Finding the biaxial strain in the (001) plane that gives Zn2Si (antifluorite) a chosen volume per atom

At which biaxial strain in the (001) plane does the volume per atom of Zn2Si (antifluorite) come to 15.715 Å³, within 0.020 Å³? We determine this with LDA in the unnamed code. Only the settings -2, -1, 0, +1 and +2 % are open to calculation.

A first calculation at 0 % gives 15.819 Å³. So far the result is too high, and stretching a crystal usually gives it more volume. The search therefore continues with −2 % and obtains 15.610 Å³. A straight line through the last two runs reaches the target at about −1.0 %. The nearest available setting is −1 %, and it gives 15.720 Å³. The result meets the target within the tolerance, and the search stops after three runs.